To find a crystal among 15 crystals of three elements with a band gap of 4.13 eV (within 0.20 eV), candidates were calculated one after another at the PBE+rVV10L+U level using VASP. All calculations were carried out on structures that had been relaxed beforehand using PBEsol. Each candidate's mean atomic mass, known in advance, is listed below.

| candidate | mean atomic mass (u) |
|---|---|
| Na5Br2Cl3 (Immm) | 38.1 |
| TiSbO3 (P4mm) | 43.5 |
| Na6MnCl8 (Fm-3m) | 31.8 |
| BaTiO3 (cubic perovskite) | 46.6 |
| ZnGeN2 (R-3m) | 41.5 |
| FeSbO3 (P4mm) | 45.1 |
| CdGeN2 (R-3m) | 53.3 |
| MgGeN2 (R-3m) | 31.2 |
| HfSi3O8 (C2) | 32.6 |
| RuSbO3 (P4mm) | 54.2 |
| Cu5Br2Cl3 (Immm) | 58.4 |
| Au5Br2Cl3 (Immm) | 125.1 |
| Zn2SeS (P2) | 60.4 |
| TiSi3O8 (C2) | 21.7 |
| BaZrO3 (cubic perovskite) | 55.3 |

For crystals of three elements, earlier results indicate that the band gap is mostly smaller where the mean atomic mass is higher. We use this to guide the choice.

1. The search starts with HfSi3O8, which yields a band gap of 5.03 eV.
2. With the result above the target, we turned to TiSbO3, whose mean atomic mass of 43.5 u is higher, and found 0.00 eV.
3. With the result below the target, we turned to Na5Br2Cl3, whose mean atomic mass of 38.1 u is lower, and found 4.26 eV.

Since this lies within the tolerance, this crystal is the one that was looked for, and three runs were needed in all.